**A wanted density among crystals of space group Cm that contain phosphorus**

I look for a density of 3.34 g/cm³, within 0.08 g/cm³, among 13 crystals of space group Cm that contain phosphorus. Each candidate is calculated separately with GFN1-xTB in tblite 0.8.0. The table gives the known mean atomic mass of every candidate.

| candidate | mean atomic mass (u) |
|---|---|
| B4P3N | 18.77 |
| AlGa3In2AsP5 | 57.97 |
| Al3Ga3SbAs3P2 | 58.22 |
| B4AsP3 | 26.39 |
| AlGa3SbAs2P | 67.34 |
| Ga4AsP3 | 55.84 |
| In4AsP3 | 78.39 |
| AlGa3In2As3P3 | 65.29 |
| Al3AsP2 | 36.30 |
| Al4AsP3 | 34.47 |
| Al2Ga2InAs4P | 63.89 |
| AlGa7As7P | 66.90 |
| Ga4In2As3P3 | 68.85 |

Earlier results for crystals of space group Cm that contain phosphorus show that those with a higher mean atomic mass mostly have a higher density. I use this to choose candidates.

I begin with Al4AsP3 and get a density of 2.67 g/cm³. Below target. The next choice is Ga4AsP3, with a higher mean atomic mass of 55.84 u, giving 4.07 g/cm³. That is above the target. Next is Al3AsP2, with a lower mean atomic mass of 36.30 u. Result: 2.81 g/cm³. I made three runs in total and found nothing. Judging by those results and the search rule, the wanted mean atomic mass lies between 36.30 u and 55.84 u. I have no untried candidate there. The closest I got was 2.81 g/cm³, for Al3AsP2.